## Searching crystals of the Cu3Au type for a crystal with the lattice parameter a I need

Out of 13 crystals of the Cu3Au type, which one has a lattice parameter a of 3.5983 Å within 0.0200 Å? Candidates are calculated one at a time with WC in SIESTA 5.4.2 to answer this. Below are the candidates together with their mean atomic mass, which is known already.

\begin{tabular}{lr}
\hline
candidate & mean atomic mass (u) \\
\hline
TiPd3 & 92 \\
NiAu3 & 162 \\
AgMo3 & 99 \\
Mn3Ge & 59 \\
LaPb3 & 190 \\
MgAg3 & 87 \\
Ag3Sn & 111 \\
GaFe3 & 59 \\
Ni3Au & 93 \\
FePt3 & 160 \\
LiAu3 & 149 \\
AgAu3 & 175 \\
Pd3Ru & 105 \\
\hline
\end{tabular}

Since earlier results for crystals of the Cu3Au type show that a higher mean atomic mass mostly comes with a larger lattice parameter a, that relation is used to decide which candidate to try.

1. The search begins with FePt3, for which the lattice parameter a is 3.8667 Å.
2. The result is too high, so a crystal whose mean atomic mass is lower comes next. That is Ag3Sn (111 u), which gives 4.1972 Å.
3. This is a step away from the target for Ag3Sn, which the rule of thumb did not predict, so the mean atomic mass is not the whole story. The search continues with the remaining candidates. Being too high, this calls for a candidate with a mean atomic mass that is lower. Mn3Ge, at 59 u, gives 3.6115 Å.

This is the one we were after, which ends the search after three runs.